Among 10 crystals that contain nickel, the aim is a density of 6.64 g/cm³ (tolerance 0.10 g/cm³). Candidates are calculated one by one using rSCAN in VASP.

The following table gives the known mean atomic mass of every candidate.

```
candidate           mean atomic mass (u)
Ni2CuSn (Heusler)                  74.91
Ni2PdSn (Heusler)                  85.63
In3Ni2Pd (Cmmm)                    94.71
TiNi (CsCl type)                   53.28
CoNi2Sn (Heusler)                  73.76
HfTi2Ni2Si3 (Pm)                   59.48
NiCu (R-3m)                        61.12
Ni3Pt (Cu3Au type)                 92.79
Ni3Pd3Si2Ge (P-6)                  69.35
LaNi2B2C (I4/mmm)                  48.32
```

Earlier results for crystals that contain nickel show that a higher mean atomic mass mostly goes with a higher density, which guides the choice of candidates.

For HfTi2Ni2Si3, the first candidate, the density comes out as 6.85 g/cm³.

The result exceeds the target. We turn to TiNi, whose mean atomic mass is lower at 53.28 u, and obtain 6.64 g/cm³.

This crystal meets the target of 6.64 g/cm³ within the tolerance, so the search stops here.